### Search over the strain along [001] under uniaxial stress for a specified volume per atom in Ti2W5 (Fmmm)

For Ti2W5 (Fmmm), we look for the strain along [001] under uniaxial stress giving a volume per atom of 16.10 Å³, accepting results within 0.01 Å³. The calculations use PET-MAD-S 1.6 in UPET 0.3.1. The workflow supports runs at the following settings only: -0.75, 0, +0.75 and +1.5 %.

The first run, at 0 %, gives 16.04 Å³.

At this point the result is too low. It is known that stretching a crystal usually gives it more volume, so the search moves to +0.75 %, obtaining 16.09 Å³.

That is within the tolerance of the target value, and no further runs are needed.